To find the pressure at which CO2 (rutile) has a volume per atom of 13.8 Å³ (within 0.1 Å³), I did a series of PET-OMat-S+D3(BJ) runs with UPET. I should mention that I'm limited to 0, 0.5, 1, 1.5 and 2 GPa, and runs at any other setting aren't possible.

I started at 0 GPa, which gave 15.3 Å³. Because pressure lowers the volume per atom, a value that is too high tells you which side of the range to search. I therefore went to 0.5 GPa and got 14.3 Å³. That was the right direction but not far enough. Continuing to 1 GPa gave 13.8 Å³. That falls within the tolerance, so no further runs were needed.